Finding the biaxial strain in the (001) plane that gives ZnHg3Te4 (P-4m2) a chosen maximum zone-centre phonon frequency without LO shift

Task: find the biaxial strain in the (001) plane at which ZnHg3Te4 (P-4m2) has a maximum zone-centre phonon frequency without LO shift of 170.25 cm⁻¹, give or take 0.80 cm⁻¹. Each run uses LDA in VASP. Bear in mind that the runs are limited to -1.2, 0, +1.2 and +2.4 %.

At 0 %, the starting point, the value is 176.67 cm⁻¹. That is too high. One run cannot show which way to go, so we try a second setting, at +1.2 %. It gives 170.46 cm⁻¹. This is within the tolerance, so the search ends.